Which of 9 crystals that contain bromine has an effective hole mass of 0.631 mₑ, within 0.020 mₑ? The effective hole mass is calculated with PBE in VASP, one candidate at a time. A separate method, PBEsol, was used to relax the structures first. Earlier calculations already give the band gap of each candidate. The table below lists them.

```
candidate     structure  band gap (eV)
LaSc2S4Br        P4/mmm          0.764
CdHBrO           P6_3mc          1.691
Cs2BrCl          P4/mmm          4.878
Cs2CdPbBr6        Fm-3m          1.759
Cs2Pb2Br3Cl3       Pmmm          1.598
CuAgBr2             R3m          0.455
Cs3I2Br            Cmmm          3.955
KLi3Tl2I3Br3         Cm          2.615
K2Li3TlI3Br3         Cm          3.408
```

Earlier results for crystals that contain bromine show a pattern. Those with a larger band gap mostly have a larger effective hole mass. That helps steer the search.

The first candidate is CdHBrO. Its effective hole mass comes out at 1.087 mₑ. The result is too high. The next pick is CuAgBr2, with a smaller band gap of 0.455 eV. It returns 0.488 mₑ. Following a straight line through the last two points leads to a band gap of about 0.750 eV. Among the remaining crystals, LaSc2S4Br is closest, at 0.764 eV. It yields 0.623 mₑ. That result is close enough to the target of 0.631 mₑ. The search ends with this crystal.